### Finding the share of Au replaced by Ag that gives CaAu2SiS4 (I222) a set volume per atom

Goal: a volume per atom of 23.063 Å³ ± 0.100 Å³ for CaAu2SiS4 (I222), by varying the share of Au replaced by Ag. Calculations: r2SCAN, VASP. The search is restricted to the settings 0, 25, 50, 75 and 100 %.

First, at 0 %, the result is 23.426 Å³.

With the extreme setting the value is too high, which leaves settings on one side only. 25 % comes next and gives 23.035 Å³.

This matches 23.063 Å³ within the tolerance. The search ends after two runs.